**A search among films with (100) faces for a given ionisation energy**

We searched among 13 films with (100) faces for one with an ionisation energy of 8.2 eV, within 0.1 eV, calculating the ionisation energy with LDA in VASP 6.6.1 for one candidate at a time.

The candidates and their band gap, taken from earlier calculations, are summarised in the following table.

```json
[
  {"candidate": "Bi2TeO2(100)", "crystal structure": "I4/mmm", "film": "3.9 Å", "band gap (eV)": 0.806},
  {"candidate": "YBiTeO2(100)", "crystal structure": "I4mm", "film": "7.8 Å", "band gap (eV)": 1.218},
  {"candidate": "BaCu2PbO3(100)", "crystal structure": "–", "film": "13 Å, Pb at the surface", "band gap (eV)": 0.979},
  {"candidate": "SiGeN2O(100)", "crystal structure": "P2_1", "film": "14.3 Å", "band gap (eV)": 3.125},
  {"candidate": "TaNbO5(100)", "crystal structure": "Pmn2_1", "film": "7.6 Å", "band gap (eV)": 2.350},
  {"candidate": "Al2Ga2InP5(100)", "crystal structure": "Imm2", "film": "3.9 Å", "band gap (eV)": 1.595},
  {"candidate": "GeO2(100)", "crystal structure": "rutile", "film": "8.8 Å", "band gap (eV)": 2.337},
  {"candidate": "Ga3SbAsP(100)", "crystal structure": "Imm2", "film": "8.1 Å", "band gap (eV)": 0.514},
  {"candidate": "TiO2(100)", "crystal structure": "C2/m", "film": "5.8 Å", "band gap (eV)": 3.327},
  {"candidate": "BaBiClO2(100)", "crystal structure": "Cmcm", "film": "8.7 Å", "band gap (eV)": 1.634},
  {"candidate": "Ag2HgSiTe4(100)", "crystal structure": "I-42m", "film": "12.4 Å", "band gap (eV)": 0.853},
  {"candidate": "SnO2(100)", "crystal structure": "I4_1/amd", "film": "4.0 Å", "band gap (eV)": 1.825},
  {"candidate": "SnPb4Se5(100)", "crystal structure": "I4/mmm", "film": "8.5 Å", "band gap (eV)": 0.656}
]
```

Since earlier results for films with (100) faces show that a higher ionisation energy is mostly found where the band gap is larger, the search was directed accordingly.

The search started with Ag2HgSiTe4(100), whose ionisation energy comes out as 5.6 eV. As the value lies below the target, the search continued with TaNbO5(100), which has a larger band gap of 2.350 eV and gives 6.8 eV. The value falls short of the target, and we therefore selected SiGeN2O(100), whose band gap of 3.125 eV is larger. Its calculation gives 7.0 eV. This is below the target, so we turned to a crystal with a larger band gap, namely TiO2(100) (3.327 eV), which gives 8.3 eV. This crystal is therefore the one sought, and the search ended after four runs.